Question: which of 16 crystals that contain tin has a minimum direct gap of 3.99 eV, within 0.20 eV? The minimum direct gap is calculated with G0W0@PBE in VASP, one candidate at a time. All structures had been relaxed with PBEsol before these calculations. The following table gives the mean atomic mass, known beforehand, for every candidate.

\begin{tabular}{lrr}
\hline
candidate & structure & mean atomic mass (u) \\
\hline
Li2SnF6 & P-31m & 27.4 \\
KSnAs & P6\_3mc & 77.6 \\
MgScGaSnN4 & Pm & 39.2 \\
SrLi2SnS4 & I-42m & 43.6 \\
SiSn & P-6m2 & 73.4 \\
Si3SnC4 & Pmm2 & 31.4 \\
SnS & wurtzite & 75.4 \\
Zn2GeSnO6 & R3 & 41.8 \\
Ca2TiSnO6 & Fm-3m & 34.3 \\
TiPtSn & half-Heusler & 120.6 \\
Rb2SnBr6 & Fm-3m & 85.5 \\
Si5Sn3 & P-43m & 62.1 \\
SnSiO4 & P-6m2 & 35.1 \\
GeSnSeS3 & P1 & 61.1 \\
Cs2SnBr6 & Fm-3m & 96.0 \\
Si3GeSn2 & I-4m2 & 65.7 \\
\hline
\end{tabular}

The selection uses a trend seen in earlier results for crystals that contain tin: a higher mean atomic mass mostly comes with a smaller minimum direct gap. First, Si5Sn3 is calculated, giving 0.93 eV. Too low. Moving to a lower mean atomic mass, Li2SnF6 (27.4 u) is calculated next and gives 9.18 eV. By a linear estimate, the target corresponds to a mean atomic mass of roughly 49.2 u. Of those left, SrLi2SnS4, at 43.6 u, is the closest and yields 3.95 eV. With a deviation from 3.99 eV inside the tolerance, this crystal is the one sought.